To find the share of As replaced by P at which ZnAlAsS (R3m) has a transverse speed of sound of 3.192 km/s, within 0.020 km/s, a series of PBEsol calculations was run in VASP. Only the settings 0, 33.3, 66.7 and 100 % were available for the runs.

A first calculation at 0 % returns 3.058 km/s. The opening run sat at one end of the available settings, and the value it produced was too low. The remaining candidates all lie on one side, so 33.3 % comes next. Its result is 3.199 km/s. This meets the target of 3.192 km/s within the tolerance, so the search stops after two runs.